For Na4SiGeO6 (Cm), the pressure was sought at which the lattice parameter b equalled 10.5201 Å to within 0.0100 Å. The runs used PET-OMat-S in UPET. The set of settings at which runs could be made was restricted to 0, 3, 6 and 9 GPa.

At 3 GPa, the first run gave 10.6602 Å.
The current value was too high, and pressure usually shortens the lattice parameters. Accordingly, 9 GPa was chosen as the next setting. Its run gave 10.5186 Å.
This value was accepted as within the tolerance, which ended the search.